Using r2SCAN in GPAW, we searched for the strain along [110] under uniaxial stress at which the Fermi velocity of TiN (rock salt) equalled 7.501 ×10⁵ m/s within 0.002 ×10⁵ m/s. The calculations started from structures that had been relaxed with PBEsol. Only -0.75, 0, +0.75 and +1.5 % were open to calculation, so the answer had to be chosen from among these values.

The search started with a run at 0 %, which gave 7.495 ×10⁵ m/s.

Too low, but one run alone did not reveal which way to move. A run at +0.75 % followed and gave 7.439 ×10⁵ m/s.

The last step went the wrong way, so the next run was made on the other side, at -0.75 %. It gave 7.501 ×10⁵ m/s.

This was within the tolerance of the target, and the search ended after three runs.